## Finding the pressure that gives CsCdCl3 (cubic perovskite) the wanted mean nearest-neighbour distance

Goal: find the pressure at which CsCdCl3 (cubic perovskite) has a mean nearest-neighbour distance of 2.830 Å, give or take 0.002 Å. Method: r2SCAN in GPAW. Calculations were possible at 0, 0.5, 1 and 1.5 GPa, and at no other settings.

Run 1 at 0 GPa comes out at 2.843 Å. The value so far is too high. Since pressure usually brings the atoms closer together, the next run goes to 1 GPa, which gives 2.819 Å. A straight line through the last two runs reaches the target at about 0.54 GPa. The nearest available setting is 0.5 GPa, which gives 2.830 Å. That is within the tolerance, so the search stops here.